## Selecting among crystals that contain niobium by elastic constant C11

Calculations with PET-MAD-S 1.6 in UPET are run on one candidate at a time to find which of 9 crystals that contain niobium has an elastic constant C11 of 207 GPa, within 10 GPa.

Earlier calculations give the formation energy of each candidate, and these values are listed in the following table.

\begin{tabular}{lr}
\hline
candidate & formation energy (eV/atom) \\
\hline
TaNb2CN2 (P3m1) & -1.0766 \\
ZrTaNb4N6 (P3m1) & -1.4299 \\
NbRe3Te4S4 (R3m) & -0.5885 \\
Sc2Nb2CN3 (R-3m) & -1.3383 \\
TaNbN (P3m1) & -0.9394 \\
TaNb2AlW4 (P4/mmm) & 0.0002 \\
NbBi (I4\_1md) & 0.1832 \\
Ta4Nb3C7 (R-3m) & -0.7235 \\
Ta3NbC2 (P3m1) & -0.6963 \\
\hline
\end{tabular}

Since earlier results for crystals that contain niobium show that those with a higher formation energy mostly have a lower elastic constant C11, the formation energy served as a guide in choosing the next candidate.

The search starts with TaNb2AlW4, whose elastic constant C11 comes out at 333 GPa. That result is too high, so the next candidate is a crystal with a higher formation energy: NbBi, whose formation energy is 0.1832 eV/atom. It gives 200 GPa. That result matches the target of 207 GPa, so this crystal is the one that was sought.